This section searches for the pressure that gives ZnPt (P4/mmm) a Grüneisen parameter of 2.275, with a tolerance of 0.007. All runs use PBEsol, as implemented in VASP. The available settings are limited to 0, 2.5, 5 and 7.5 GPa.

At 0 GPa, the first run yields 2.338.

The value from the first run, at the end of the range, is too high. The search therefore continues on the one remaining side with 5 GPa, which yields 2.235.

A straight line through the two latest runs meets the target at roughly 3.1 GPa. The next run is therefore at 2.5 GPa, the nearest available setting, giving 2.274.

This run is within the tolerance, and the search concludes after three runs.